To establish the strain along [100] under uniaxial stress at which the minimum direct gap of MgAlGaO4 (Imma) equaled 3.947 eV to within 0.007 eV, a series of PBEsol calculations was run in VASP. Only the settings -2.4, -1.6, -0.8 and 0 % were available for the calculations.

At 0 %, the initial run resulted in 3.897 eV.

With the first result too low at an end of the available range, all remaining candidates lay on a single side. -0.8 % was tried next and gave 3.943 eV. The result was accordingly accepted as matching the target of 3.947 eV, and the search was stopped.